Finding a target minimum direct gap among crystals of space group I-4m2

Calculations with r2SCAN in VASP, one candidate at a time, should find which of 9 crystals of space group I-4m2 has a minimum direct gap of 4.23 eV within 0.10 eV.

The following table collects the volume per atom of the candidates, as earlier calculations give it.

```
candidate   volume per atom (Å³)
Hf2TiSiO8                 11.370
Zn2CdO3                   13.255
HfGeO4                    12.212
Mg3Hg2Se5                 27.537
Mg3Hg2S5                  23.948
Cd2HgTe2Se                33.187
ZnCd2Se3                  26.724
ZnCd4Se5                  27.582
Mg3Hg2Te5                 34.450
```

To choose among the candidates, the search uses what earlier results show for crystals of space group I-4m2, namely that a larger volume per atom mostly comes with a smaller minimum direct gap.

1. For Mg3Hg2Se5, the first candidate, the calculated minimum direct gap is 0.97 eV.
2. The result lies below the target. We therefore turn to Hf2TiSiO8, whose volume per atom of 11.370 Å³ is smaller, and obtain 4.20 eV.

That matches the target of 4.23 eV, and the search stops after two runs.